Using LDA in VASP 6.6.1, we calculate the formation energy of 12 crystals that contain niobium one by one until one reaches −2.94 eV/atom, within 0.10 eV/atom. The mean atomic mass of each candidate is already known and is listed in the table below.

| candidate | structure | mean atomic mass (u) |
|---|---|---|
| TiNbN2 | P4/mmm | 42.2 |
| CsCaHfNbO6 | F-43m | 54.0 |
| ZrNbO4 | P2_1 | 41.4 |
| TiNbW2Si4 | Pmm2 | 77.6 |
| Nb3W | Fm-3m | 115.6 |
| HfNbGe2O8 | I-4m2 | 45.4 |
| NbO2 | I4_1/amd | 41.6 |
| TaNb2PbO6 | Amm2 | 67.0 |
| Li2NbOsS6 | R3 | 48.9 |
| TiTaNbAl9 | Cm | 47.0 |
| NbMo | CsCl type | 94.4 |
| SrNbBiS6 | P312 | 64.7 |

Earlier data on crystals that contain niobium show a tendency that helps here. Those with a higher mean atomic mass mostly also have a higher formation energy, and the next candidate is chosen accordingly.

The first candidate is SrNbBiS6, with a formation energy of −0.83 eV/atom.

Because this is too high, we try ZrNbO4, which has a lower mean atomic mass (41.4 u), and obtain −3.40 eV/atom.

The last two points, on a straight line, reach the target at a mean atomic mass near 45.6 u. The nearest candidate still untried is HfNbGe2O8 (45.4 u), which gives −2.58 eV/atom.

Since the result lies above the target, we turn to a crystal with a lower mean atomic mass. This is NbO2, at 41.6 u, and it gives −2.96 eV/atom.

This is close enough to −2.94 eV/atom, so this crystal is the answer to the search.